The goal is a band gap of 1.913 eV, within 0.010 eV, for SiGe3O8 (P2/m), and the setting we vary is the biaxial strain in the (010) plane. All runs use PBE+D3(BJ) in VASP. Structure relaxation was done separately with PBEsol before the calculations shown here. The calculations can only be carried out at 0, +0.8, +1.6 and +2.4 %, so the answer has to come from among these settings.

The search begins at 0 %, where the value is 2.153 eV. Since the extreme setting we began with gave a value that was too high, the search could only proceed in one direction. Running +1.6 % next gave 1.987 eV. Fitting a straight line through the two most recent results gives about +2.31 %, and the nearest setting, +2.4 %, yields 1.920 eV. This meets the tolerance, and the search is finished.